### Searching among crystals of space group C2 for a target band gap

The question in this part is which of 16 crystals of space group C2 has a band gap of 2.78 eV, within 0.20 eV, where the band gap is calculated for one candidate at a time with r2SCAN in VASP. These calculations start from crystal structures which had been relaxed with PBEsol beforehand.

The mean atomic mass of every candidate is already known and is listed in the table below.

| candidate | mean atomic mass (u) |
|---|---|
| In2CoAuSn6 | 120 |
| Zr2Hf2TaNbN6 | 75 |
| KCrBi2O7 | 56 |
| Ge2SnO6 | 40 |
| Zr2SiGeO8 | 34 |
| Nb2Pb3O8 | 72 |
| ZnCrSi | 48 |
| Ti2SiO6 | 24 |
| HfTiSi3Ge | 64 |
| TaInAs | 124 |
| Y2TaNbO8 | 48 |
| KCrSb2S7 | 51 |
| Al3GaAg4Te4Se4 | 88 |
| KCrP2O7 | 24 |
| Si2Se3S | 54 |
| Zr2HfTiSO7 | 46 |

The choice of candidates was guided by earlier results for crystals of space group C2, which show that those with a higher mean atomic mass mostly have a smaller band gap.

The first calculation was done for KCrBi2O7, and the result is 0.00 eV.

This is too low, so the next candidate should have a lower mean atomic mass: Ti2SiO6, with a mean atomic mass of 24 u, which gives 4.21 eV.

From a linear estimate based on the last two results, the target lies at a mean atomic mass of about 35 u. I therefore chose Zr2SiGeO8, the nearest remaining candidate with 34 u, which gives 5.28 eV.

The value for Zr2SiGeO8 moved away from the target instead of toward it, so the mean atomic mass is not the whole story, and further candidates were tried. Since the result is too high, I chose a crystal with a higher mean atomic mass next, namely Si2Se3S (54 u), and it gives 2.74 eV.

Since this result lies within the tolerance, this crystal is the one being looked for, and the search was complete after four runs.